Question: which of 9 crystals of space group Pm reaches a formation energy of −0.131 eV/atom, within 0.020 eV/atom? Candidates are taken one by one and calculated with rVV10 in the unnamed code. The table below collects the volume per atom for every candidate, as found in earlier calculations.

| candidate | volume per atom (Å³) |
|---|---|
| Hg6Sn2Te3Se5 | 27.6 |
| Al4Si4Te3S | 26.5 |
| W3MoTe4Se4 | 25.1 |
| BiSbAs2O8 | 15.1 |
| Re2W2Se7S | 20.9 |
| HfTiTe6 | 29.4 |
| As3PTe6 | 29.6 |
| W4Te7Se | 26.0 |
| CdSn5S6 | 25.1 |

Among crystals of space group Pm, a larger volume per atom has mostly gone with a higher formation energy in earlier results. The search uses this to pick candidates.

Candidate 1 is CdSn5S6. The calculation gives −0.598 eV/atom.

Since the value lies below the target, we take As3PTe6, whose volume per atom is larger at 29.6 Å³. Its result is 0.045 eV/atom.

The linear estimate from the last two results is a volume per atom of about 28.4 Å³. The closest remaining candidate is Hg6Sn2Te3Se5 (27.6 Å³). It gives −0.143 eV/atom.

This crystal is the one that was looked for, so the search stops here.